At which strain along [001] under uniaxial stress the band gap of GaInO3 (Cm) comes to 1.229 eV, within 0.006 eV, is settled here by calculations with PBEsol in the unnamed code. Only the settings -1.6, -0.8, 0, +0.8 and +1.6 % were available for the runs.

Starting at 0 %, the calculation gives 1.189 eV. The value is too low. Which way to move is not yet known from one run, so +1.6 % is tried next and gives 1.140 eV.

The last two runs, joined by a straight line, place the target at about -1.31 %. At -1.6 %, the nearest setting to that, the result is 1.245 eV. Linear estimation from the last two runs gives about -1.11 %. Of the available settings, -0.8 % lies nearest, and it yields 1.216 eV. The search ends without a match. Between -1.6 % and -0.8 %, which are neighbours among the available settings, the result passes the target of 1.229 eV, yet both values stay outside the tolerance. Of the two, -0.8 % comes closest, at 1.216 eV, and linear interpolation places the target near -1.16 %.